The task: among 11 crystals that contain lead, find one with a minimum direct gap of 3.0 eV, give or take 0.1 eV. Each candidate is calculated separately with PBE0@PBE, using GPAW. Before these calculations, the crystal structures had been relaxed with r2SCAN.

The candidates and their known mean atomic mass are as follows.

| candidate | structure | mean atomic mass (u) |
|---|---|---|
| CdPbSeS | Pmm2 | 107.66 |
| ZrAl2PbO6 | R32 | 44.84 |
| BaSrZrPbO6 | F-43m | 61.94 |
| ZrSnPb2O6 | Amm2 | 72.03 |
| CsPbI3 | cubic perovskite | 144.16 |
| BaHf2PbO6 | Amm2 | 79.75 |
| MgPbSeS | Pmm2 | 85.63 |
| PbTe | rock salt | 167.40 |
| Mg3SnPb2Se6 | C2/m | 89.99 |
| CsPbCl3 | cubic perovskite | 89.29 |
| Zn3Pb3Te5Se | P3m1 | 127.89 |

To choose the next candidate, we use a trend from earlier results for crystals that contain lead: where the mean atomic mass is higher, the minimum direct gap is mostly smaller.

Our first calculation is for BaSrZrPbO6, and it gives a minimum direct gap of 4.9 eV. Too high a result points to a higher mean atomic mass, and CdPbSeS, at 107.66 u, is calculated next, yielding 2.6 eV. The last two results define a straight line that meets the target at a mean atomic mass of around 99.71 u. The nearest remaining crystal is Mg3SnPb2Se6 (89.99 u), which gives 1.8 eV. So Mg3SnPb2Se6 did not behave as the rule of thumb predicts. The mean atomic mass does not tell the whole story, but we continue the search. Since the result is too low, BaHf2PbO6 comes next. Its mean atomic mass of 79.75 u is lower. The calculation gives 6.0 eV. A linear estimate from the last two results suggests a mean atomic mass of roughly 87.06 u. We take MgPbSeS, whose mean atomic mass of 85.63 u is nearest, and get 3.0 eV. This crystal meets the target, and we have found it after five runs.